Search among 9 crystals of three elements for a minimum direct gap of 0.57 eV, within 0.09 eV. Each minimum direct gap is calculated separately, with vdW-DF-cx in SIESTA 5.4.2. Structures: relaxed first with PBEsol, a separate method.

For each candidate the mean atomic mass is available in advance:

```
candidate         mean atomic mass (u)
GaInO3 (R3c)                      46.5
ZrSi5N8 (I-4)                     24.6
GaInS3 (R32)                      56.1
Ru8Si7Ge (R3)                     67.4
ZrTiO4 (Pc)                       33.8
GaAlN2 (R3m)                      31.2
Al2AsP (R3m)                      40.0
CsGaSe3 (P2_1/c)                  87.9
Zn4CdSe5 (I-4m2)                  76.9
```

The choice rests on earlier results for crystals of three elements. In these, the minimum direct gap mostly falls as the mean atomic mass rises.

1. The first candidate is Al2AsP. Its minimum direct gap comes out at 2.23 eV.
2. Too high. Next comes a crystal with a higher mean atomic mass, Ru8Si7Ge (67.4 u). Result: 0.31 eV.
3. The result is below the target. So the next pick is GaInS3, with a lower mean atomic mass of 56.1 u. It gives 0.62 eV.

This crystal matches the target 0.57 eV. The search stops after three runs.